Among 8 crystals of space group R3m that contain selenium, we look for one whose density of states near the Fermi level comes to 0.538 states/eV per atom within 0.010 states/eV per atom, calculating the density of states near the Fermi level with rev-vdW-DF2 in Quantum ESPRESSO 7.5 for one candidate after another. Previous calculations have already established the volume per atom of the candidates, and these values are listed here.

| candidate | volume per atom (Å³) |
|---|---|
| PdPtSe2 | 19.687 |
| NiSe | 15.805 |
| GaSbTe2Se | 28.117 |
| Ge2BiSbSe5 | 26.259 |
| SnPbTeSe2 | 29.134 |
| CdSiTe2Se | 26.205 |
| SnBiSbSe4 | 26.822 |
| TaSeS | 20.677 |

Earlier results for crystals of space group R3m that contain selenium show that those with a larger volume per atom mostly have a lower density of states near the Fermi level. This guides the choice among the candidates.

A first calculation, for Ge2BiSbSe5, gives 0.099 states/eV per atom. Since the result falls short of the target, we turn to a smaller volume per atom and take NiSe, with 15.805 Å³, which gives 0.545 states/eV per atom. This meets the target 0.538 states/eV per atom within the tolerance, and the search among the crystals concludes after two runs.